Biaxial strain in the (0001) plane and the minimum direct gap of In4Se3S (R3m): locating a target value

Find the biaxial strain in the (0001) plane for which the minimum direct gap of In4Se3S (R3m) equals 0.929 eV, within 0.020 eV. The calculations use HSE06 and run in PySCF. The structures used here come from an earlier relaxation with PBE+D3(BJ). Only the following settings can be computed: -2.4, -1.6, -0.8 and 0 %.

We start at 0 %. The result is 0.748 eV.

The first run used a setting at one end of the range, and its value is too low. Only settings on one side remain. The next run uses -1.6 %. It gives 1.083 eV.

Fit a straight line to the last two points. The target falls at about -0.86 %. So the next run is at -0.8 %. It gives 0.915 eV.

This is within the tolerance, so the search ends.

All runs so far are collected in the following table, in order.

| strain (%) | minimum direct gap (eV) |
|---|---|
| 0 | 0.748 |
| -1.6 | 1.083 |
| -0.8 | 0.915 |